**Finding the strain along [001] under uniaxial stress that gives La2Zr2O7 (Fd-3m) a chosen minimum direct gap**

Target: a minimum direct gap of 4.01 eV for La2Zr2O7 (Fd-3m), within 0.01 eV. The setting to vary is the strain along [001] under uniaxial stress. All runs use RPBE in VASP 6.6.1. All structures had first been relaxed with r2SCAN. Only 0, +1.5, +3 and +4.5 % can be used. Other settings are not available for runs.

A first calculation at +4.5 % gives 3.95 eV. No setting lies past the one used first. That first value was too low. The search can therefore move in one direction only. It moves to +1.5 %, which gives 4.06 eV.

A straight line through the last two runs reaches the target at about +2.9 %. The nearest available setting is +3 %. It gives 4.01 eV. With 4.01 eV at +3 %, the target of 4.01 eV is reached. That took three runs.